Among 13 crystals that contain zirconium, the search is for one with a mean nearest-neighbour distance of 1.9850 Å within 0.0200 Å, using MACE-MPA-0+D3(BJ) calculations in MACE 0.3.16, one candidate at a time.

Already known for all candidates, the mean atomic mass is listed below.

| candidate | structure | mean atomic mass (u) |
|---|---|---|
| CsLaZr2O6 | Amm2 | 55 |
| BaZr2PbO6 | P4/mmm | 62 |
| ZrO2 | P3_121 | 41 |
| La2ZrZnO6 | Fm-3m | 53 |
| Zr2HfGeO8 | C222 | 47 |
| Zr3SiO8 | P-43m | 36 |
| ZrHfS4 | Pc | 66 |
| ZrTiCl8 | P2 | 42 |
| ZrHf3O8 | Amm2 | 63 |
| Ba2ZrHfO6 | Fm-3m | 64 |
| ZrHfTiSiO8 | I-4m2 | 39 |
| KYZr2O6 | Amm2 | 41 |
| Zr3HfO8 | C2/c | 48 |

Earlier results for crystals that contain zirconium show that those with a higher mean atomic mass mostly have a larger mean nearest-neighbour distance, and this guides the choice.

The first candidate is ZrTiCl8, with a mean nearest-neighbour distance of 2.3281 Å.

This is too high, so a crystal with a lower mean atomic mass is next: Zr3SiO8, with 36 u. It gives 1.9206 Å.

Linear estimation from the last two results suggests a mean atomic mass of about 37 u. With 39 u, ZrHfTiSiO8 is the nearest candidate left. It yields 1.7928 Å.

This does not follow the rule of thumb: ZrHfTiSiO8 lies further from the target than before, so more than the mean atomic mass is involved. The search continues. Since the result is below the target, the next candidate has a higher mean atomic mass. The choice is ZrO2 (41 u), which gives 1.9754 Å.

Thus the crystal being looked for is found after four runs.